## Search over thickness of a film with (110) faces for a target mean nearest-neighbour distance of AlIr (CsCl type)

Target: a mean nearest-neighbour distance of 2.5621 Å (tolerance 0.0008 Å) for AlIr (CsCl type), to be reached by adjusting the thickness of a film with (110) faces. Method PET-MAD-S 1.6, code UPET. Calculations are limited to 6.3, 8.5, 10.6 and 12.7 Å.

A first calculation at 12.7 Å yields 2.5463 Å. The value from the first run, taken at a range limit, is under the target. The search continues on the one open side with 10.6 Å, which gives 2.5466 Å. Still short of the target in the same direction, so the next run is at 8.5 Å. It gives 2.5505 Å. Moving further the same way, to 6.3 Å, gives 2.5626 Å. That meets the target of 2.5621 Å. Search complete.